The aim was to identify the strain along [110] under uniaxial stress at which K2MnF4 (I4/mmm) has a transverse strain of -0.359 %, within 0.050 %. To this end, SevenNet-l3i5+D3(BJ) calculations were carried out with SevenNet. The search is limited to the values -1.5, -0.75, +0.75 and +1.5 %, at which calculations can be performed.

At -0.75 %, a value of 0.244 % was obtained. The value obtained so far was too high. Since a crystal that is stretched in one direction usually shrinks across it, the search moved to +1.5 %, which gave -0.468 %. Since the target is bracketed by the runs at -0.75 % and +1.5 %, a run at +0.75 %, between the two, was performed, yielding -0.237 %. No setting was found that meets the tolerance. The results for +0.75 % and +1.5 %, two neighbouring settings, lie on either side of -0.359 %. With -0.468 %, +1.5 % comes closest. Interpolating linearly between the two results gives an estimate of about +1.15 %.